**Solution: the pressure needed for a given minimum direct gap of BaO (rock salt)**

At which pressure does the minimum direct gap of BaO (rock salt) reach 2.365 eV, within 0.009 eV? Calculations with r2SCAN in GPAW answer this. The available settings are 0, 1, 2 and 4 GPa, and no other values can be run.

A first run is made at 0 GPa, and it gives 2.383 eV. Next comes 2 GPa, which gives 2.298 eV. It is chosen because the first run, made at the extreme setting, gave a value that was too high, so only settings on the opposite side are left to try. The target is bracketed by the runs at 0 GPa and 2 GPa. We therefore calculate at 1 GPa, between these settings, and get 2.340 eV. The closest result is the one for 0 GPa, at 2.383 eV, but it is still outside the tolerance. The target of 2.365 eV lies between the results for the neighbouring settings 0 GPa and 1 GPa, and a straight line between those two results reaches it at about 0.4 GPa.